The minimum direct gap of Ca5ZnO6 (P-6m2) depends on the biaxial strain in the (0001) plane. Runs with HSE06@PBE in GPAW 26.7.0 are used to find where it comes to 3.95 eV, within 0.01 eV. Before these calculations, all structures were relaxed with a different method, r2SCAN. Runs can only be done at -1.5, 0, +1.5 and +3 %. Nothing in between is available.

The search begins at 0 %, with a result of 3.99 eV.

The value is above the target. To find the direction, a second run is made at +1.5 %, giving 3.95 eV. The target of 3.95 eV is met within the tolerance, and the search finishes after two runs.